# Biaxial strain in the (001) plane as a control parameter for the strain normal to the plane of ScFeRh (Imma)

Calculations with PBE in VASP 6.6.1 are used to find the biaxial strain in the (001) plane at which the strain normal to the plane of ScFeRh (Imma) is −1.7 %, within 0.3 %. The set of settings at which runs are possible is limited to -3, -1.5, +1.5 and +3 %.

The first run, at −1.5 %, gives 1.6 %. The current value is too high. It is known that a crystal that is stretched in a plane usually gets thinner across it. The search therefore moves to +1.5 %, which yields −1.6 %. The target, −1.7 %, is thus reached within the tolerance after two runs.